For Na4SnS4 (P-42_1c), we searched for the thickness of a film with (001) faces that brings the mean nearest-neighbour distance to 2.5712 Å, allowing a deviation of 0.0004 Å, using PBEsol as implemented in GPAW. Runs are available at 3.5, 6.9, 10.4 and 13.9 Å and at no other settings.

Our first calculation was done at 3.5 Å. It yields 2.5630 Å. Because the first run was already at a limit of the range and came out too low, the remaining choices all fall on one side. 10.4 Å was next in line and produced 2.5698 Å. We are closer now but not there yet, so we went on to 13.9 Å and found 2.5712 Å. This meets the target of 2.5712 Å within the tolerance, which concludes the search.